Problem: which of 10 films that contain tellurium has a maximum atomic spin moment of 3.49 μB, within 0.10 μB? We calculate the maximum atomic spin moment one candidate at a time, with PBE in GPAW.

Earlier calculations provide one number per candidate, the mean nearest-neighbour distance. The table shows them.

| candidate | crystal structure | film | mean nearest-neighbour distance (Å) |
|---|---|---|---|
| Ce2TeO2(101) | I4/mmm | 3.9 Å | 2.3966 |
| Fe2TeSe(11-20) | P-6m2 | 6.0 Å | 2.3496 |
| MnCrTe2(110) | P4/mmm | 11.5 Å | 2.8054 |
| MnTe(11-20) | NiAs type | 6.3 Å | 2.7037 |
| CrGeTe2(100) | Pnnm | 6.8 Å | 2.7392 |
| MnCdTe2(100) | Pmn2_1 | 4.6 Å | 2.7010 |
| CrTe(10-10) | NiAs type | 3.6 Å | 2.8047 |
| MnFeTe2(10-10) | P-3m1 | 3.6 Å | 2.6684 |
| LaCeTeO2(100) | I4mm | 4.1 Å | 2.4364 |
| CrFeTe2(010) | Imm2 | 17.1 Å | 2.6340 |

We can use a trend found in earlier results for films that contain tellurium. In these crystals, the maximum atomic spin moment is mostly larger where the mean nearest-neighbour distance is larger. That guides our choice.

1. First we take MnTe(11-20). Its maximum atomic spin moment is 3.86 μB.
2. The result exceeds the target. The next candidate should have a smaller mean nearest-neighbour distance. We take MnFeTe2(10-10), whose mean nearest-neighbour distance is 2.6684 Å, and obtain 3.75 μB.
3. The linear estimate gives a mean nearest-neighbour distance of 2.5850 Å. The best match left is CrFeTe2(010), at 2.6340 Å. The calculation gives 3.39 μB.

The value matches the target within the tolerance. This crystal is the one sought, found after three runs.